# KF (rock salt): the biaxial strain in the plane normal to [111] needed for a target shortest interatomic distance

This search finds the biaxial strain in the plane normal to [111] that gives KF (rock salt) a shortest interatomic distance of 2.719 Å, within 0.002 Å. Each run is a PBE calculation in the unnamed plane-wave code. Calculations are available only at -2.5, -2.08, -1.67, -1.25, -0.83, 0, +0.42, +0.83, +1.25, +1.67 and +2.08 %.

Run one, at +0.42 %: 2.715 Å. The value so far is too low. Since stretching a crystal usually moves its atoms apart, the next run uses +1.67 %, which gives 2.728 Å. A straight line through the last two runs reaches the target at about +0.80 %. The nearest available setting, +0.83 %, gives 2.719 Å. This is within the tolerance, so the search ends.